# Step by step: reaching a chosen density in ZrC (rock salt) by changing the share of Zr replaced by Hf

Here we search for the share of Zr replaced by Hf that gives ZrC (rock salt) a density of 12.9 g/cm³, with a tolerance of 0.3 g/cm³, by running PBEsol calculations in GPAW 26.7.0. Runs are available at 0, 25, 50, 75 and 100 % and at no other settings.

Our starting point is 25 %, which gives 8.3 g/cm³. Since the value is too low and one run gives no direction, we probe at 75 %. This gives 11.3 g/cm³. The last step went the right way but not far enough, so we go further, to 100 %. This gives 12.8 g/cm³. This lies within the tolerance, so we are done.